### How I picked one of the crystals of space group P3m1 for its volume per atom

I wanted to find, among 11 crystals of space group P3m1, one with a volume per atom of 34.399 Å³ give or take 0.900 Å³. Each candidate was calculated in turn with PET-MAD-S 1.6+D3(BJ) in UPET 0.3.1.

The table below gives the known mean atomic mass of each candidate.

| candidate | mean atomic mass (u) |
|---|---|
| Zn3Se2S | 64.4 |
| Al5GaP6 | 32.5 |
| ZrHf2Se3S3 | 86.8 |
| Si3PbC4 | 42.4 |
| HgCdTe2 | 142.1 |
| Sn4Se5S3 | 80.5 |
| Bi5SbTe6 | 161.0 |
| AlIn3TeSe3 | 92.0 |
| Mo2Te3Se | 108.9 |
| Al5GaN6 | 24.1 |
| AlGa2N3 | 34.7 |

Among crystals of space group P3m1, a higher mean atomic mass has mostly gone with a larger volume per atom in earlier results. I relied on that when picking candidates.

I started with AlGa2N3, which gives 10.955 Å³. To bring the value up, Bi5SbTe6 is chosen for its higher mean atomic mass (161.0 u). Result: 34.337 Å³. This crystal is the one I was searching for.